## Pressure required for a target lattice parameter c in VInSnC (P3m1)

At which pressure does the lattice parameter c of VInSnC (P3m1) reach 7.6356 Å, within 0.0030 Å? Calculations with PBE in Quantum ESPRESSO answer this. Runs are available only at 0, 0.5, 1, 1.5 and 2 GPa.

Starting at 0 GPa gives a value of 7.5928 Å. An end-of-range setting was used first. Its value was too low, and only one direction was left open. The next run, at 0.5 GPa, gave 7.6133 Å. A linear estimate points to roughly 1.04 GPa, so the next run is at the nearest setting, 1 GPa. It gives 7.6244 Å. By a straight line through the two latest values, the target lies at about 1.50 GPa. At 1.5 GPa, the nearest setting, the result is 7.6368 Å. The target of 7.6356 Å is met within the tolerance, and the search is complete.